Which of the crystals that contain scandium reaches a wanted longitudinal speed of sound

Here I try to find, out of 12 crystals that contain scandium, one whose longitudinal speed of sound is 8.57 km/s within 0.20 km/s. Each candidate is calculated separately with PBEsol in the unnamed plane-wave code. For each candidate, the mean nearest-neighbour distance is available from earlier calculations:

| candidate | mean nearest-neighbour distance (Å) |
|---|---|
| YSc2In2N5 (P-1) | 2.26 |
| Sc4AlN5 (C2/m) | 2.17 |
| ScInN2 (Imma) | 2.25 |
| Sc2AlGaO6 (R3) | 1.96 |
| ScZnAlO4 (Imma) | 1.96 |
| Sc2Se3 (C2/m) | 2.62 |
| Y3Sc2AlN6 (C2/m) | 2.22 |
| NaScZn4N4 (P2/m) | 2.06 |
| LaSc2S4Br (P4/mmm) | 2.56 |
| Y2Sc5GaN8 (P4/mmm) | 2.21 |
| ScPdSi (P-62m) | 2.59 |
| Sc4AlN5 (I4/m) | 2.15 |

For crystals that contain scandium, a larger mean nearest-neighbour distance has mostly gone with a lower longitudinal speed of sound in earlier results, and this guided my choice.

The first candidate is Y3Sc2AlN6, with a longitudinal speed of sound of 8.21 km/s. That is too low, so I take a crystal with a smaller mean nearest-neighbour distance next: Sc4AlN5 (C2/m), with 2.17 Å. It gives 9.97 km/s. The last two results, joined by a straight line, suggest a mean nearest-neighbour distance of about 2.21 Å. I take Y2Sc5GaN8 (2.21 Å) as the nearest candidate left and get 8.59 km/s. This crystal meets the target of 8.57 km/s, which ends the search.